At which pressure does the mean nearest-neighbour distance of Li2SiPb (P6_3/mmc) reach 2.7930 Å, within 0.0030 Å? Calculations with PBE in GPAW 26.7.0 answer this. Only the settings 0, 0.5, 1 and 2 GPa are available for calculation.

We start at 0 GPa and obtain 2.8291 Å. The value so far is too high. Since pressure usually brings the atoms closer together, the next run moves to 1 GPa, which gives 2.7938 Å. The value falls inside the tolerance around the target, which ends the search after two runs.